# Selection among films with (010) faces of a crystal with a prescribed ionisation energy

The aim is to identify, among 15 films with (010) faces, one with an ionisation energy of 7.9 eV within 0.1 eV. The candidates are calculated one after the other with PBEsol in VASP 6.6.1. The geometries had been obtained in advance by relaxation with PBE.

Earlier calculations provide the band gap for every candidate. These values are collected in the following table.

```
candidate	crystal structure	film	band gap (eV)
ZrO2(010)	P2_1/c	10.5 Å	2.1
Al5SbAs3P(010)	Imm2	4.1 Å	1.3
MgV2O6(010)	C2/m	6.9 Å	2.8
BeCd2Se2S(010)	Imm2	12.3 Å	1.3
Si2P2O(010)	Cmc2_1	12.7 Å	1.0
Ta2O5(010)	Pmmn	19.7 Å	1.0
Si7Ge(010)	Cmm2	9.5 Å, H-capped	0.6
TiO2(010)	Pbca	9.3 Å	2.6
AlGaInAs3(010)	Imm2	8.3 Å	1.0
GeSnTeS(010)	Cm	4.2 Å	1.0
YTaO4(010)	P2/c	16.6 Å	4.1
P2Te3(010)	Pnma	5.8 Å	0.3
SiGeSn(010)	Cm	8.4 Å, H-capped	1.1
Si3GeSn2(010)	Cm	8.2 Å, H-capped	0.8
SiGeO4(010)	Cmmm	12.4 Å	2.1
```

Among films with (010) faces, earlier results indicate that the ionisation energy is mostly higher where the band gap is larger. The candidates are selected with this in mind.

For the first candidate, Si7Ge(010), the calculation gives 4.6 eV.

To raise the result, a crystal with a larger band gap is required, and TiO2(010), with 2.6 eV, is selected. It gives 7.9 eV.

The result lies within the tolerance of the target, so this is the crystal that was looked for, and the search is concluded after two runs.